Finding a specified Debye temperature among crystals of space group Imm2 that contain sulfur

This protocol describes a search through 10 crystals of space group Imm2 that contain sulfur for a Debye temperature of 257.72 K, within 5.00 K. The candidates are calculated one by one with SevenNet 0.13.0 at the SevenNet-l3i5 level. For every candidate, the mean atomic mass is known beforehand. It is given in the following table.

| candidate | mean atomic mass (u) |
|---|---|
| AlW2Mo2S8 | 64.85 |
| CdHg4S5 | 107.51 |
| ZnCdHgS3 | 79.09 |
| Mg2Hg3S5 | 81.07 |
| Hg5TeSe2S2 | 135.26 |
| Mg5TeSe2S2 | 47.12 |
| MoSnTe2S2 | 89.00 |
| Zn5TeSe2S2 | 67.66 |
| Cd7Te2Se2S3 | 92.59 |
| Mg3Se2S | 43.82 |

To guide the choice, we rely on a trend seen in earlier results for crystals of space group Imm2 that contain sulfur: where the mean atomic mass is higher, the Debye temperature is mostly lower. Run 1: Mg2Hg3S5, which gives 191.76 K. The value falls short of the target. A candidate with a lower mean atomic mass is Mg5TeSe2S2 (47.12 u), and its result is 273.22 K. We are above the target and go to a higher mean atomic mass: the calculation for AlW2Mo2S8, with a mean atomic mass of 64.85 u, yields 258.45 K. That meets the target of 257.72 K, so the search stops with this crystal.